Al2Co (I4/mmm): determination of the thickness of a film with (001) faces required for a specified mean nearest-neighbour distance

The task is to find the thickness of a film with (001) faces at which the mean nearest-neighbour distance of Al2Co (I4/mmm) reaches 2.5206 Å, to within 0.0010 Å. Calculations with PBE in the unnamed plane-wave code are used to answer it. Calculations can only be run at the following settings: 4.1, 8.3, 12.4 and 16.6 Å.

Starting at 12.4 Å, the value obtained is 2.5004 Å. The result falls short of the target, but one run cannot show the trend. A second run at 16.6 Å gives 2.5000 Å. The last step went the wrong way, so the next run was at 8.3 Å, on the other side. It gives 2.5028 Å. Moving the right way, but not far enough: the search continued to 4.1 Å, giving 2.5201 Å. The result is within tolerance of the target of 2.5206 Å, and the search closes here.